The question here is at which biaxial strain in the (10-10) plane the volume per atom of SnS2 (CdI2 type) reaches 22.952 Å³, within 0.040 Å³. We answer it with calculations using CHGNet 0.3.0+D3(BJ) in the chgnet package. Calculations are available only at the following settings: -1.6, -0.8, 0, +0.8 and +1.6 %.

Starting at +0.8 %, we obtain 22.716 Å³.
Given that the value is too low and that stretching a crystal usually gives it more volume, the appropriate next setting is +1.6 %. It yields 22.934 Å³.
Since this is within the tolerance, the search is complete.